**Finding a target transverse speed of sound among crystals of space group P3m1**

Which of 11 crystals of space group P3m1 has a transverse speed of sound of 3.8 km/s, within 0.1 km/s? We calculate the transverse speed of sound one candidate at a time with SevenNet-0 in SevenNet. For each candidate, the table gives the volume per atom known from earlier calculations.

\begin{tabular}{lr}
\hline
candidate & volume per atom (Å³) \\
\hline
ZrTiNbO6 & 10.5 \\
AlCuPt & 14.3 \\
KTiTlF6 & 16.7 \\
Cd6SeS5 & 26.9 \\
ZrHfVO6 & 10.5 \\
MgAg & 19.4 \\
ZrNb2Mn8Al & 13.3 \\
Sn2PbTe2Se & 32.0 \\
Al3SbAs2 & 25.5 \\
Al2GaP3 & 20.9 \\
MnFe2Co & 10.7 \\
\hline
\end{tabular}

For crystals of space group P3m1, earlier results link a larger volume per atom mostly to a lower transverse speed of sound. We pick candidates with this in mind. The first candidate is Cd6SeS5, and its transverse speed of sound comes out as 1.6 km/s. Too low, so we turn to a smaller volume per atom and pick ZrTiNbO6 (10.5 Å³). The result is 3.8 km/s. That matches the target 3.8 km/s within the tolerance, and the search stops at this crystal after two runs.